# Choosing the pressure at which YAlN2 (P3m1) attains a required minimum direct gap

At which pressure does the minimum direct gap of YAlN2 (P3m1) reach 3.853 eV, to within 0.010 eV? Calculations with HSE06@PBE in GPAW are used to find out. The geometries were not relaxed with the method used here but beforehand with PBEsol. A run may be requested at 0, 1.5, 3 and 6 GPa, but not at any other setting.

The search starts at 0 GPa. The result there is 3.595 eV.

With the first run already at an end of the range and its value too low, there was just one direction left to go. Moving that way to 1.5 GPa gave 3.664 eV.

From the last two runs, a linear estimate places the target near 5.6 GPa. The run at 6 GPa, the nearest available, yields 3.860 eV.

The result falls within the tolerance, so no further runs are needed. In all, three runs were made.